The question is at which pressure the lattice parameter a of HfTi2Si3 (Cmmm) reaches 3.63 Å, within 0.01 Å. It is answered by PBEsol calculations in VASP. Runs may be carried out at 0, 4, 8 and 12 GPa, and at no other settings.

At 0 GPa, a value of 3.69 Å is found in the first run. Because pressure usually shortens the lattice parameters, a value that is too high indicates on which side the next setting should lie. The setting 8 GPa was taken and yielded 3.65 Å. The last two runs are joined by a straight line, which meets the target at about 12.0 GPa. The nearest setting, 12 GPa, gives 3.63 Å. The target of 3.63 Å is reached within the tolerance. No further settings were tried.